Calculations with PBEsol, run in GPAW, are used to locate the pressure at which the lattice parameter c of ScAlN2 (R3m) comes to 15.8267 Å, with a tolerance of 0.0200 Å. Calculations are available at 0, 4, 8 and 16 GPa and at no other settings.

Starting at 0 GPa gives a value of 16.1869 Å.

The value so far is too high. Since pressure usually shortens the lattice parameters, the next setting is 8 GPa, which gives 15.9823 Å.

According to a straight line through the two most recent results, the target lies at about 14.1 GPa. Since the nearest setting available is 16 GPa, the next run is made there and gives 15.8129 Å.

Here the result agrees with the target of 15.8267 Å to within the tolerance, and the search closes after three runs.

For reference, the table below lists every run in the sequence in which it was made.

| pressure (GPa) | c (Å) |
|---|---|
| 0 | 16.1869 |
| 8 | 15.9823 |
| 16 | 15.8129 |